# Searching for a wanted minimum direct gap across crystals that contain germanium

Among 11 crystals that contain germanium, we look for one whose minimum direct gap comes to 0.9 eV, allowing 0.2 eV either way. We calculate the minimum direct gap with G0W0@PBE in VASP, one crystal at a time. Before these calculations, the crystal structures had been relaxed with r2SCAN.

The following table gives the mean atomic mass of each candidate. These values are known before the search begins.

| candidate | structure | mean atomic mass (u) |
|---|---|---|
| Si3GeO8 | C2/m | 23.74 |
| Ge6Te5Se | Cm | 96.06 |
| ZrGe3O8 | P-4m2 | 36.43 |
| Si2GeSnO8 | Cmm2 | 31.29 |
| SiGeO4 | P2_1 | 27.45 |
| Ca2Ge | antifluorite | 50.93 |
| SiGe | P-3m1 | 50.36 |
| SiGe3O8 | C2/m | 31.16 |
| HfGe3O8 | P2/m | 43.70 |
| HfGeO4 | P-4m2 | 52.52 |
| Hf2TiGeO8 | Cm | 50.46 |

When we choose among the candidates, a pattern from earlier results helps. In crystals that contain germanium, those with a higher mean atomic mass mostly have a smaller minimum direct gap.

To begin, we calculate HfGe3O8 and obtain a minimum direct gap of 3.4 eV. The result is above the target. Moving to a higher mean atomic mass leads to HfGeO4, whose mean atomic mass is 52.52 u. The calculation gives 2.5 eV. Since the value exceeds the target, the next candidate should have a higher mean atomic mass. The calculation for Ge6Te5Se, whose mean atomic mass is 96.06 u, gives 0.8 eV. We can stop here: this crystal meets the target of 0.9 eV.